## Using the pressure to bring the minimum optical phonon frequency of Si2N2O (Cmc2_1) to a chosen value

We used VASP with PBEsol to work out which pressure gave Si2N2O (Cmc2_1) a minimum optical phonon frequency of 196 cm⁻¹, allowing 2 cm⁻¹ either way. Only the settings 0, 4, 8 and 12 GPa are admissible for the calculations.

At 8 GPa, the starting point, the calculation gave 208 cm⁻¹. That was too high, and from one run we could not tell which way to move, so we ran a second one at 4 GPa. It gave 196 cm⁻¹. That was within the tolerance, so we stopped there.